Screening crystals of space group Imm2 by band gap

Goal: among 10 crystals of space group Imm2, one with a band gap of 0.48 eV, within 0.06 eV. The band gap is calculated per candidate with r2SCAN in GPAW 26.7.0. Before the calculations, each structure was relaxed using PBEsol. The mean atomic mass needs no new calculation. Its values for all candidates are:

| candidate | mean atomic mass (u) |
|---|---|
| Ga3SbAs2 | 80 |
| AlGaBP3 | 33 |
| Al3SbAs2 | 59 |
| Ga2B3P5 | 33 |
| NbNiPt | 116 |
| Ta2AsP | 117 |
| Ti2SO | 36 |
| In3SbAs2 | 103 |
| Ga3AsP2 | 58 |
| TaW3Si7Ge | 83 |

For crystals of space group Imm2, earlier results link a higher mean atomic mass to a smaller band gap in most cases. The choice of candidates follows this rule. The search begins with TaW3Si7Ge, which gives 0.00 eV. The result falls short of the target. We pick a crystal with a lower mean atomic mass, Al3SbAs2 at 59 u, and obtain 1.38 eV. A straight line through the last two results puts the target at a mean atomic mass of about 75 u. Of those left, Ga3SbAs2 comes nearest (80 u), and it gives 0.59 eV. The earlier results narrow the wanted mean atomic mass to the range from 80 u to 83 u. None of the candidates not yet computed lies inside it, so the search stops here. The result closest to 0.48 eV was that of Ga3SbAs2, 0.59 eV.